## CdTe (wurtzite): finding the thickness of a film with (11-20) faces that gives a chosen minimum direct gap

For CdTe (wurtzite) I wanted the thickness of a film with (11-20) faces at which the minimum direct gap reaches 1.86 eV, within 0.04 eV. I searched for it with PBEsol calculations in VASP. The available settings are 4.6, 6.9, 9.2 and 11.5 Å. No runs are possible between or beyond these values.

I began with a run at 11.5 Å and got 1.49 eV.

My first run used a setting at one end of the available range, and its value was already too low. That left only the settings on one side, so I ran 6.9 Å next, which gave 1.85 eV.

Since this lies within the tolerance, no further runs were needed. The search took two runs in total.